This search aimed to find, among 11 crystals of space group Cmmm, one whose mean nearest-neighbour distance came within 0.03 Å of 2.82 Å. Each candidate was calculated in turn with PBEsol using VASP 6.6.1. For all candidates, the mean atomic mass had already been established. It is listed below.

| candidate | mean atomic mass (u) |
|---|---|
| NbCoO4 | 36 |
| InAg3 | 110 |
| MoTe2O9 | 41 |
| WMoO5 | 51 |
| Mn3Zn4Au | 78 |
| Sr3ZrHf2O9 | 57 |
| CrW | 118 |
| La2TaAlO7 | 54 |
| HfWS4 | 82 |
| SrMn2O3 | 41 |
| VW3 | 151 |

In selecting candidates, I relied on the trend found earlier for crystals of space group Cmmm: those with a higher mean atomic mass mostly showed a larger mean nearest-neighbour distance. Starting with Mn3Zn4Au, the mean nearest-neighbour distance was found to be 2.61 Å. The result was too low. A candidate with a higher mean atomic mass was therefore chosen, InAg3 at 110 u, and it gave 2.81 Å. It was thus the crystal the search had aimed at, and no further candidates were examined.